Among crystals that contain silicon, a crystal with a given maximum zone-centre phonon frequency without LO shift

Which of 15 crystals that contain silicon has a maximum zone-centre phonon frequency without LO shift of 423 cm⁻¹, within 20 cm⁻¹? The maximum zone-centre phonon frequency without LO shift is calculated with MACE-MPA-0 in MACE for one candidate at a time.

For each candidate, earlier calculations give the mean nearest-neighbour distance shown in the table.

| candidate | structure | mean nearest-neighbour distance (Å) |
|---|---|---|
| WSiC2 | Pmn2_1 | 1.91 |
| CoPt3Si8 | Cmmm | 2.40 |
| HfIr2MoSi2 | Pmn2_1 | 2.49 |
| HfTaSi2 | Pmmn | 2.63 |
| Ti3TaSi4 | Pmmm | 2.59 |
| NbSiO4 | I4_1md | 1.81 |
| ZrSi2Ge3 | I-4m2 | 2.45 |
| HfTi2SiO8 | C2/m | 1.88 |
| HfSiO4 | P-4m2 | 1.86 |
| W3Si5Ge | Fmm2 | 2.60 |
| OsSi | P2_13 | 2.40 |
| Ni3RuSi8 | R-3m | 2.36 |
| ZrWSiC | R3m | 2.29 |
| NiRuSiGe | Pm | 2.39 |
| NiPd3Si4 | R3 | 2.43 |

For crystals that contain silicon, earlier results indicate that the maximum zone-centre phonon frequency without LO shift is mostly lower where the mean nearest-neighbour distance is larger. The search uses this as a guide.

The first candidate is Ni3RuSi8, and its maximum zone-centre phonon frequency without LO shift comes out as 338 cm⁻¹. That is too low, so a crystal with a smaller mean nearest-neighbour distance comes next: ZrWSiC, whose mean nearest-neighbour distance is 2.29 Å. It gives 421 cm⁻¹. The crystal thus meets the target within the tolerance, and the search ended.